### Search over biaxial strain in the (0001) plane for the in-plane stress of La (P6_3/mmc)

La (P6_3/mmc): the biaxial strain in the (0001) plane that gives an in-plane stress of 0.66 GPa within 0.10 GPa is sought. Each run uses PBEsol in VASP. Only -2, -1, +1 and +2 % are open for calculation.

At −1 % the result is −0.77 GPa. As more stretching needs more tensile stress, a value that is too low calls for a step toward +1 %. That run gives 0.70 GPa. Close enough to the target of 0.66 GPa. Search finished.